Search over share of Mg replaced by Ca for a chosen lattice parameter a of MgC2 (P4_2/mnm)

The question was at which share of Mg replaced by Ca the lattice parameter a of MgC2 (P4_2/mnm) would be 4.1053 Å, with a tolerance of 0.0200 Å. It was answered by runs with PET-OMAD-S in UPET. The available settings were limited to 0, 37.5, 62.5, 87.5 and 100 %, and no runs were made at other values.

Starting at 100 %, the calculation returned 4.3762 Å.

The value from the first run was too high, and that run had already used a setting at the limit of the range. This left settings on one side only. The run with 87.5 % gave 4.3271 Å.

A straight line through the last two runs reached the target at about 31 %. The nearest available setting, 37.5 %, gave 4.1079 Å.

This was within the tolerance, and the search ended.

The table below gives every run described above, in the order of execution.

```
share replaced (%)   a (Å)
100                 4.3762
87.5                4.3271
37.5                4.1079
```